# Finding the share of As replaced by Sb that gives Al6As5P (Pm) a chosen Debye temperature

We want to find the share of As replaced by Sb at which Al6As5P (Pm) has a Debye temperature of 298.00 K, give or take 3.00 K. To find it, we run PET-OMat-S calculations in UPET. The available settings are limited to 40, 60, 80 and 100 %.

Starting at 60 %, the result is 331.43 K.

Too high so far. To see which way the value moves, we make a second run at 80 %, which gives 312.74 K.

From a straight line through the previous two runs, the estimate is about 96 %. The next run is at 100 %, as near to it as we can get, giving 298.42 K.

The result is close enough to the target, so we are done after three runs.